## Finding the biaxial strain in the (0001) plane that gives MgGaInO4 (R3m) its wanted band gap

For MgGaInO4 (R3m), we search for the biaxial strain in the (0001) plane that brings the band gap to 2.912 eV, within 0.020 eV. Each run uses r2SCAN in VASP 6.6.1. PBEsol provides the relaxed crystal structures that these calculations start from. Only the settings -3, -1.5, 0, +1.5 and +3 % are available for a run, and the search stays within them.

A first run at +3 % returns 2.454 eV. The search starts at the end of the available range, but the value there is too low. As a result, every remaining candidate lies on one side, and 0 % comes next. It yields 2.719 eV.

The last two runs, joined by a straight line, point to about -2.2 %. At -1.5 %, the nearest available setting, we find 2.816 eV. A straight line through the last two runs reaches the target at about -3.0 %. The nearest available setting is -3 %, and it gives 2.910 eV. This meets the target: at -3 %, the value is 2.910 eV. In total, the search needs four runs.